We search 12 crystals that contain aluminium for an electronic permittivity of 9.598, within 0.300. Each candidate is calculated in turn with PBEsol in Quantum ESPRESSO 7.5. All structures were first relaxed with PBE. The calculations here used those structures. For each candidate, the minimum direct gap is known from earlier work. The table collects these results.

\begin{tabular}{lr}
\hline
candidate & minimum direct gap (eV) \\
\hline
Al2O3 (R-3) & 5.6 \\
AlGaIn2O6 (P-6m2) & 1.9 \\
TaAlO4 (I-4m2) & 2.5 \\
AlP (zinc blende) & 3.0 \\
AlN (P6\_3/mmc) & 3.2 \\
AlAs (zinc blende) & 1.7 \\
AlN (wurtzite) & 4.0 \\
Al3AsP2 (P3m1) & 2.3 \\
Al2O3 (R-3c) & 5.8 \\
AlN (zinc blende) & 3.9 \\
ScAlN2 (P3m1) & 3.1 \\
GaAlP2 (P-4m2) & 1.6 \\
\hline
\end{tabular}

Earlier work on crystals that contain aluminium shows a trend. A larger minimum direct gap mostly comes with a lower electronic permittivity. The next candidate is chosen with this in mind. Al2O3 (R-3) is calculated first. It gives 3.202. This lies below the target. We therefore try AlGaIn2O6, whose minimum direct gap is smaller, at 1.9 eV. Its result is 4.390. The value falls short of the target. A smaller minimum direct gap is called for. GaAlP2 has 1.6 eV and gives 9.628. This is the crystal that was looked for. The search took three runs.